At which biaxial strain in the (001) plane does the density of Co2Sn3 (P-4c2) reach 8.79 g/cm³, within 0.02 g/cm³? We answer this with PBEsol calculations in VASP. Only the settings -2, -1, 0, +1 and +2 % are admissible for the calculations.

We start at 0 % and obtain 9.00 g/cm³.
+1 % is chosen next because the value is too high and stretching a crystal usually lowers its density. This run gives 8.90 g/cm³.
A straight line through the last two runs reaches the target at about +2.1 %. The nearest available setting, +2 %, gives 8.80 g/cm³.
This lies within the tolerance, and the search ends after three runs.

The table below summarizes every run in chronological order.

```
strain (%)  density (g/cm³)
0                      9.00
1                      8.90
2                      8.80
```